# Finding a target band gap among crystals that contain bromine

Which of these 11 crystals that contain bromine reaches a band gap of 6.9 eV, to within 0.1 eV? Candidates were calculated one by one, PBE0 in VASP 6.6.1. For guidance, the known mean atomic mass of every candidate is listed below.

```
candidate                   mean atomic mass (u)
CsSnBr3 (cubic perovskite)                 98.27
KBr (R3m)                                  59.50
RbBr (CsCl type)                           82.69
CsBr (CsCl type)                          106.41
Cs3CdBr5 (I4/mcm)                         101.18
KBr (zinc blende)                          59.50
RbBr (rock salt)                           82.69
LiBr (rock salt)                           43.42
CsBr (zinc blende)                        106.41
KBr (rock salt)                            59.50
RbBr (zinc blende)                         82.69
```

The choice is guided by earlier results for crystals that contain bromine, where a higher mean atomic mass mostly came with a smaller band gap.

1. The calculated band gap of RbBr (CsCl type), the first candidate, is 6.0 eV.
2. Too low. Moving to a lower mean atomic mass, I ran KBr (zinc blende) (mean atomic mass 59.50 u) and got 6.1 eV.
3. Too low, so next a crystal with a lower mean atomic mass: LiBr (43.42 u), which gives 6.9 eV.

That is close enough to 6.9 eV to be within the tolerance, so this crystal is the one sought.